Search among crystals that contain phosphorus for a given minimum direct gap

Sought: a crystal, out of 13 crystals that contain phosphorus, whose minimum direct gap is within 0.1 eV of 8.6 eV. Method: PBE0@PBE. Program: GPAW. One candidate per run. The calculations used structures previously relaxed with r2SCAN.

Each candidate is listed with its mean atomic mass, which is already known.

| candidate | structure | mean atomic mass (u) |
|---|---|---|
| Lu2BeP2S | P-6m2 | 75.5 |
| Al2SbP | R3m | 51.7 |
| Ga6As5P | P3m1 | 68.7 |
| Ag6SbPTe6 | R3m | 111.8 |
| CaP2C | R-3m | 28.5 |
| InPS4 | I-4 | 45.7 |
| K4CdP2 | R-3m | 47.2 |
| Ga5InP6 | P3m1 | 54.1 |
| Zn3P2 | P4_2/nmc | 51.6 |
| Al3GaP4 | Cc | 34.3 |
| AlIn4As4P | Cm | 81.7 |
| AlPO4 | P3_121 | 20.3 |
| B2SbP | R3m | 43.6 |

Among crystals that contain phosphorus, a higher mean atomic mass mostly goes with a smaller minimum direct gap, according to earlier results. The choice of the next candidate follows this trend.

1. First, Al3GaP4 is calculated, giving 2.9 eV.
2. Since the result falls short of the target, the search turns to AlPO4, whose mean atomic mass is lower, at 20.3 u. Its result is 8.6 eV.

This crystal satisfies the tolerance for the target value 8.6 eV, which ends the search after two runs.